The volume per atom of PtSi4 (Ccce) should come to 14.6 Å³, within 0.1 Å³. I searched for the pressure that does this, using r2SCAN in VASP. The calculations can only be done at 0, 2.5, 5 and 7.5 GPa, so those are the values to pick from.

At 0 GPa, the result was 15.3 Å³. The value so far is too high. We know that pressure lowers the volume per atom. So I tried 5 GPa next. It gives 14.8 Å³.

A linear estimate from the last two runs puts the target near 7.0 GPa. I used 7.5 GPa, the closest setting available. The result was 14.6 Å³. This lies within the tolerance of the target. The search took three runs.